The question addressed here is what biaxial strain in the (001) plane gives Y2HfO5 (Cmcm) a mean nearest-neighbour distance of 2.0951 Å, within 0.0020 Å. It is answered by a sequence of PBEsol calculations in VASP 6.6.1. Calculations are available only at the following settings: -1.2, 0, +1.2 and +2.4 %.

The initial setting is 0 %, and the corresponding result is 2.1010 Å.

So far the result is too high. It is known that stretching a crystal usually moves its atoms apart. The search therefore moves to -1.2 %, which yields 2.0913 Å. The search ends without a setting that satisfies the tolerance. The results for -1.2 % and 0 %, which are adjacent among the available settings, bracket the target of 2.0951 Å, yet both fall outside the tolerance. The nearest result is 2.0913 Å, at -1.2 %. A straight line between the two points meets the target at approximately -0.7 %.